## Selecting among crystals that contain lithium by basal-plane thermal expansion coefficient at 300 K

Goal: a basal-plane thermal expansion coefficient at 300 K of 25.7 ×10⁻⁶/K, within 0.5 ×10⁻⁶/K, among 10 crystals that contain lithium. Candidates are run singly with PET-OMAD-S in UPET 0.3.1. Earlier calculations give the bulk modulus for each candidate:

```
candidate  structure  bulk modulus (GPa)
Li3P        P6_3/mmc                39.8
LiRhO2          R-3m               121.3
Li3As       P6_3/mmc                34.5
LiAlO2          R-3m               140.0
Li3Ga2          R-3m                38.5
KLiS          P4/nmm                29.0
KLiSe         P4/nmm                24.6
LiI         wurtzite                14.4
Li3N        P6_3/mmc                70.3
KLiTe         P4/nmm                19.5
```

Earlier results for crystals that contain lithium mostly pair a higher bulk modulus with a smaller basal-plane thermal expansion coefficient at 300 K. The next candidate is chosen on that basis.

Candidate one, Li3Ga2, yields 28.6 ×10⁻⁶/K. To bring the value down, Li3P (bulk modulus 39.8 GPa, so higher) is tried: 25.9 ×10⁻⁶/K. The result lies within the tolerance, so the search stops at this crystal.